The task is to find, among 11 crystals that contain cadmium, one whose maximum zone-centre phonon frequency without LO shift equals 119.65 cm⁻¹ to within 20.00 cm⁻¹. Candidates are calculated one after another with SevenNet-l3i5, using SevenNet 0.13.0.

Previous calculations have established the volume per atom of all the candidates, which are summarised in the table below.

<table>
<tr><th>candidate</th><th>structure</th><th>volume per atom (Å³)</th></tr>
<tr><td>CdHgS2</td><td>P3m1</td><td>26.70</td></tr>
<tr><td>Cd3SiO</td><td>Pm-3m</td><td>19.01</td></tr>
<tr><td>Cd4TeSeS2</td><td>Cm</td><td>29.47</td></tr>
<tr><td>SrCd2Sb2</td><td>P-3m1</td><td>31.57</td></tr>
<tr><td>MgCd2TeO6</td><td>Fm-3m</td><td>12.30</td></tr>
<tr><td>Mn2ZnCdTe4</td><td>R3m</td><td>32.46</td></tr>
<tr><td>TiMnCd2O6</td><td>P4/mmm</td><td>11.39</td></tr>
<tr><td>Zn3CdS4</td><td>Amm2</td><td>22.74</td></tr>
<tr><td>ZrHfCd2O6</td><td>Fm-3m</td><td>14.09</td></tr>
<tr><td>ZnCd2F6</td><td>P-3m1</td><td>12.87</td></tr>
<tr><td>YCd4PO4</td><td>P4/mmm</td><td>16.94</td></tr>
</table>

Among crystals that contain cadmium, previous calculations indicate that a larger volume per atom usually goes with a lower maximum zone-centre phonon frequency without LO shift. This trend informs which candidate to examine next.

The first candidate is YCd4PO4, whose maximum zone-centre phonon frequency without LO shift comes out as 429.12 cm⁻¹. Too high, then. Moving to a larger volume per atom leads to CdHgS2 (26.70 Å³), for which the calculation returns 271.30 cm⁻¹. The last result lies above the target, which points to a crystal with a larger volume per atom. SrCd2Sb2, at 31.57 Å³, produces 113.52 cm⁻¹. This crystal is therefore the one sought, and the search ends here.